# Data for CoGe (C2/m): density of states near the Fermi level against biaxial strain in the (001) plane

At which biaxial strain in the (001) plane does the density of states near the Fermi level of CoGe (C2/m) reach 0.613 states/eV per atom, within 0.010 states/eV per atom? This is determined by calculations with PBE in GPAW. No settings other than 0, +1.5, +3 and +4.5 % were considered in the calculations.

A first run is made at 0 %. It gives 0.575 states/eV per atom. The extreme setting used first gave too low a value. Consequently, only the settings on one side were left to be tried, and the run with +1.5 % followed, yielding 0.616 states/eV per atom. This value lies within the tolerance, so the search was concluded after two runs. Interpolation between the runs places the exact value of 0.613 states/eV per atom at about +1.39 %.